## Crystals that contain lanthanum: screening for a target minimum direct gap

We search 14 crystals that contain lanthanum for one with a minimum direct gap of 3.51 eV, within 0.10 eV, and calculate the minimum direct gap with PBE in Quantum ESPRESSO 7.5 for one candidate at a time.

The table shows the formation energy of every candidate, taken from earlier calculations.

\begin{tabular}{lrr}
\hline
candidate & structure & formation energy (eV/atom) \\
\hline
LaScGa2O6 & P4/mmm & -2.283 \\
NaLaSn2O6 & I-42m & -2.056 \\
La3Sc2InN6 & P3m1 & -1.098 \\
La3Ge2N3O4 & Immm & -1.744 \\
La2O3 & R-3c & -3.374 \\
La2HgSnO6 & R-3 & -2.192 \\
La2YAlO6 & Pm & -3.265 \\
LaYSc2O6 & Pm & -3.408 \\
LaAuO2 & R-3m & -2.196 \\
LaY2ScO6 & R3 & -3.486 \\
La2O3 & P-3m1 & -3.405 \\
La2SnPbO6 & I4/m & -2.190 \\
LaNbO4 & P-4m2 & -2.778 \\
LaAlBi2O6 & R3 & -2.069 \\
\hline
\end{tabular}

The search relies on earlier results for crystals that contain lanthanum, in which a higher formation energy mostly comes with a smaller minimum direct gap.

First we calculate La2HgSnO6 and obtain 1.55 eV. The result is too low, so we move to a crystal with a lower formation energy: La2O3 (P-3m1), with −3.405 eV/atom. It gives 3.99 eV. By linear estimate from the last two results, the target lies near a formation energy of −3.166 eV/atom. The closest remaining candidate, La2YAlO6 at −3.265 eV/atom, gives 3.46 eV. With this result the crystal matches 3.51 eV, and the search stops after three runs.